**Finding the biaxial strain in the (001) plane that gives In3As2P (Imm2) the wanted strain normal to the plane**

We looked for the biaxial strain in the (001) plane at which the strain normal to the plane of In3As2P (Imm2) comes to −1.2 %, give or take 0.2 %. All runs were done with GFN1-xTB in tblite 0.8.0. The available runs cover -1.6, -0.8, +0.8 and +1.6 %, and nothing in between or beyond.

Starting at +1.6 %, we get −2.2 %. So far the result is too low. We know that a crystal that is stretched in a plane usually gets thinner across it, so the search moves to −0.8 %. That run gives 1.1 %. Going by a straight line through the last two runs, the target should be at about +0.87 %. Running at the nearest setting, +0.8 %, gives −1.1 %. It is within the tolerance, so the search is done after three runs.